## Search over pressure for a target lattice parameter a of Be4Te3Se (P-4m2)

I wanted to know at which pressure the lattice parameter a of Be4Te3Se (P-4m2) reaches 3.814 Å, within 0.004 Å. I answered this with calculations using GFN1-xTB in tblite 0.8.0. Only the settings 0, 2, 4 and 6 GPa are open to calculation here.

The first run, at 0 GPa, gives 3.867 Å. So far the value is too high. Since pressure usually shortens the lattice parameters, I moved to 4 GPa, which gives 3.813 Å. With this result the search is finished, after two runs in total. An interpolation between the runs gives about 3.93 GPa for exactly 3.814 Å.